Which of 11 crystals that contain aluminium has a Young's modulus of 102.42 GPa, within 5.00 GPa? This is answered by calculating the Young's modulus of one candidate at a time, with PET-OMat-S in UPET 0.3.1.

The table below lists the formation energy of each candidate, taken from earlier calculations.

| candidate | formation energy (eV/atom) |
|---|---|
| Al2Ni (antifluorite) | -0.44 |
| Al2InAs2N (I-4m2) | -0.35 |
| Al5Cu4Pt (C2/m) | -0.39 |
| Al3Ni4Sn (Im-3m) | -0.45 |
| TiAl2Co2 (I4/mmm) | -0.33 |
| Al5NiPt (R3m) | -0.33 |
| Al3Co2 (P-3m1) | -0.45 |
| Al3Rh (P-6m2) | -0.37 |
| SrCaAl7Ge (P4mm) | -0.24 |
| Nb6AlIn (Pm-3) | -0.08 |
| Zr3Hf2Al (R32) | -0.12 |

Within crystals that contain aluminium, previous results show an opposite trend between the two properties: as the formation energy increases, the Young's modulus mostly decreases. The next candidate is chosen with this in mind. The search begins with Al3Ni4Sn, which gives 153.61 GPa. Too high, so the next choice is Al5NiPt, whose formation energy is higher (-0.33 eV/atom). The result is 89.09 GPa. A linear estimate from the last two results places the target near a formation energy of -0.35 eV/atom. The closest remaining candidate is Al2InAs2N, at -0.35 eV/atom. It gives 93.55 GPa. That is below the target. The next candidate therefore has a lower formation energy: Al3Rh, at -0.37 eV/atom, which gives 49.68 GPa. The result for Al3Rh moved away from the target, against the rule of thumb. So the formation energy is not all that counts, and the search continues. To bring the result up, the search picks a crystal with a lower formation energy: Al2Ni (-0.44 eV/atom). It gives 99.94 GPa. This crystal meets the target of 102.42 GPa, which ends the search.